To find a minimum direct gap of 3.996 eV, within 0.100 eV, among 15 crystals that contain zirconium, we calculate the minimum direct gap of single candidates in turn, with r2SCAN in VASP.

We start from values of mean nearest-neighbour distance that were already calculated for every candidate:

```
candidate      structure  mean nearest-neighbour distance (Å)
ZrHfTiGeO8           I-4                                1.867
ZrSi3O8             Fmm2                                1.638
Ca3ZrSn2O9          Cmmm                                2.140
ZrHfSn2O8             Pm                                2.037
Ba3ZrHf2O9        P4/mmm                                2.256
ZrCuAgHgS4           I-4                                2.381
ZrInAu      half-Heusler                                2.802
Zr3SiO8             P2/m                                1.958
Cs2ZrI3Br3           R3m                                3.025
Zr3TiO8           P4/mmm                                2.168
ZrGeO4           P-42_1m                                1.932
Zr2GeO6           I4/mmm                                2.152
ZrPbBi2O6           Pmm2                                2.144
Zr3Hf2O10           C2/m                                2.186
KLuZr2O6            Pmm2                                2.097
```

Among crystals that contain zirconium, a larger mean nearest-neighbour distance has mostly gone together with a smaller minimum direct gap in earlier results, and this guides our choice.

First we calculate Zr3TiO8 and find 1.923 eV.

This is too low, so we turn to a crystal with a smaller mean nearest-neighbour distance: ZrSi3O8, whose mean nearest-neighbour distance is 1.638 Å. It gives 5.437 eV.

Joining the last two results by a straight line, we expect the target at a mean nearest-neighbour distance near 1.855 Å. The closest remaining candidate is ZrHfTiGeO8 (1.867 Å), which gives 3.943 eV.

This is the crystal we were looking for, and the search ends here after three runs.